Of 8 crystals that contain iodine, the aim was to identify one with a band gap of 1.6 eV, to within 0.1 eV. The band gap was obtained with WC in FLEUR MaX-R8.1, candidate by candidate. The structures used here had previously been relaxed with PBE+D3(BJ). The following table lists the known mean atomic mass of each candidate.

| candidate | structure | mean atomic mass (u) |
|---|---|---|
| Mg2PbI6 | R3m | 113.0 |
| MgI2 | CdI2 type | 92.7 |
| K2CaH2I2 | P4/mmm | 53.4 |
| MgIBr | P3m1 | 77.0 |
| MgHgI4 | P2_1/m | 122.1 |
| BiIO | P4/nmm | 117.3 |
| CdI2 | P6_3mc | 122.1 |
| Mg2PbI3Br3 | Pm | 97.4 |

For crystals that contain iodine, a higher mean atomic mass had mostly coincided with a smaller band gap in earlier results, so candidates were selected with this in mind. The first candidate was MgI2, whose band gap came out as 3.5 eV. As the result lay above the target, MgHgI4 was taken next for its higher mean atomic mass of 122.1 u, and it gave 1.5 eV. This crystal met the target within the tolerance, which concluded the search after two runs.